In this example, the question is at which pressure the band gap of Al2GaSb3 (P3m1) reaches 1.256 eV, within 0.020 eV. To answer it, we run calculations with G0W0@PBE in ABINIT. The structures used here were relaxed beforehand with a different method, PBEsol. In this tutorial, the only settings we can run are 0, 1, 2, 3 and 4 GPa.

Starting at 4 GPa, the result is 1.337 eV. Because we started at an extreme setting and the result was too high, there is only one direction left to go. Next comes 2 GPa, which gives 1.183 eV. Next, we draw a straight line through the last two points. It meets the target near 2.9 GPa, so we run at 3 GPa, the closest setting, and get 1.265 eV. Here the result matches the target of 1.256 eV within the tolerance, and the search ends.

To keep track of what we did, the next table gathers each run in the order it was made.

```
pressure (GPa)  band gap (eV)
4                       1.337
2                       1.183
3                       1.265
```